We look for the share of In replaced by Ga at which the lattice parameter b of Sc2AlInN4 (P2/m) equals 3.1422 Å, allowing a tolerance of 0.0040 Å. The answer comes from calculations with r2SCAN in VASP 6.6.1. For this question, results exist at 0, 33.3, 66.7 and 100 % only.

The search starts at 66.7 %, and the value there is 3.1098 Å. This is too low, and with only one run it is not yet clear which way to go. A second run is therefore made at 0 %, giving 3.1687 Å.

The last two results, joined by a straight line, reach the target at about 30 %. Taking the nearest available setting, 33.3 %, gives 3.1401 Å. This is close enough to 3.1422 Å to stop, after three runs in total.